Task: among 12 crystals of space group P-4m2, find one with an effective hole mass of 0.35 mₑ to within 0.05 mₑ. Candidates are calculated one after another with AM05 in SIESTA 5.4.2. From earlier calculations we already know the band gap for every candidate. Here they are:

\begin{tabular}{lr}
\hline
candidate & band gap (eV) \\
\hline
ScTaO4 & 2.5 \\
Be2TeS & 1.6 \\
NaLiHgTe2 & 0.5 \\
AlInP2 & 1.4 \\
CdZnS2 & 1.6 \\
GaBN2 & 3.1 \\
GaAlP2 & 1.5 \\
Al2GaInSb4 & 0.5 \\
YGaN2 & 0.4 \\
ZnCdTe2 & 0.9 \\
LaTaO4 & 1.9 \\
Cd2SeS & 0.9 \\
\hline
\end{tabular}

Among crystals of space group P-4m2, a larger band gap mostly goes with a larger effective hole mass in earlier results. We use that to guide the choice.

We started with Al2GaInSb4. Its effective hole mass comes out at 0.09 mₑ. Too low, so we chose ZnCdTe2, with a larger band gap of 0.9 eV. It gives 0.17 mₑ. Going by a linear estimate, the target sits at a band gap of about 1.8 eV. We ran LaTaO4 (1.9 eV), the closest left, and got 4.12 mₑ. The last result is above the target, so the search moves to a smaller band gap. AlInP2, with 1.4 eV, gives 0.26 mₑ. A straight line through the last two results puts the target at a band gap of about 1.4 eV. Of those left, GaAlP2 (1.5 eV) is closest, and it gives 0.27 mₑ. Below target. Next is Be2TeS, with a larger band gap (1.6 eV). Result: 0.32 mₑ. This one fits 0.35 mₑ within the tolerance, so the search ends here after six runs.